**Rb2TiCu2S4 (P4_2/mcm): setting the effective hole mass through the choice of biaxial strain in the (001) plane**

To find the biaxial strain in the (001) plane at which Rb2TiCu2S4 (P4_2/mcm) has an effective hole mass of 1.10 mₑ (within 0.05 mₑ), I ran a series of r2SCAN calculations in VASP 6.6.1. Calculations can only be run at the following settings: -0.5, 0, +0.5 and +1 %.

At 0 %, the calculation gives 0.93 mₑ. Because the result is too low and the trend is not yet known, I ran a second calculation at +1 %. The result was 1.97 mₑ. The results at 0 % and +1 % are on either side of the target. A run at +0.5 %, in between, gave 1.08 mₑ. The result is within the tolerance, which ends the search after three runs.

For completeness, the runs are listed here in the order in which they were done.

\begin{tabular}{lr}
\hline
strain (\%) & hole mass (mₑ) \\
\hline
0 & 0.93 \\
1 & 1.97 \\
0.5 & 1.08 \\
\hline
\end{tabular}